Which of 11 crystals of space group P3m1 that contain sulfur has a formation energy of -0.528 eV/atom, to within 0.010 eV/atom? The formation energy is calculated for one candidate after another with PBE+D3 in VASP 6.6.1.

Earlier calculations already provide mean nearest-neighbour distance for all candidates, summarised in this table.

```
candidate   mean nearest-neighbour distance (Å)
Al4Se3S                                  2.4250
In4Te2SeS                                2.7295
Cd3Sn3Se5S                               2.7049
Al4TeSe2S                                2.4795
Ga4TeSe2S                                2.4724
Zn2SeS                                   2.3632
Mg3Cd3Se5S                               2.5612
Al4Te2SeS                                2.5247
In4TeSe2S                                2.6875
Cd3Hg3Se5S                               2.6341
Al4TeSeS2                                2.4458
```

Earlier results for crystals of space group P3m1 that contain sulfur show that those with a larger mean nearest-neighbour distance mostly have a higher formation energy. This guides the choice among the candidates.

For the first candidate, In4Te2SeS, the formation energy comes out at -0.422 eV/atom.

Since the result is above the target, In4TeSe2S is chosen next for its smaller mean nearest-neighbour distance of 2.6875 Å. Its result is -0.479 eV/atom.

From the last two results, a straight line points to a mean nearest-neighbour distance of about 2.6514 Å. Closest to that is Cd3Hg3Se5S, with 2.6341 Å, which gives -0.388 eV/atom.

Contrary to the rule of thumb, the value for Cd3Hg3Se5S lies further off, so mean nearest-neighbour distance does not settle everything. The search goes on from here. Since the result is too high, Al4Te2SeS is chosen next for its smaller mean nearest-neighbour distance of 2.5247 Å, and it gives -0.531 eV/atom.

Here the result is within the tolerance around the target -0.528 eV/atom, so this is the crystal sought.